# Determination of the share of As replaced by P required for a target lattice parameter a in As (R-3m)

For As (R-3m), the share of As replaced by P required to bring the lattice parameter a to 3.77 Å, within 0.02 Å, was established by a series of r2SCAN+D3(BJ) calculations with VASP 6.6.1. The available settings are restricted to 0, 25, 50, 75 and 100 %.

A value of 3.68 Å resulted from the initial run at 25 %. The value was too low. To establish the direction of the change, a further run was carried out at 50 %, which gave 3.62 Å. The result moved away from the target. A run at 0 %, on the other side, gave 3.76 Å. The search was completed after three runs, the setting 0 % giving 3.76 Å, which satisfies the target.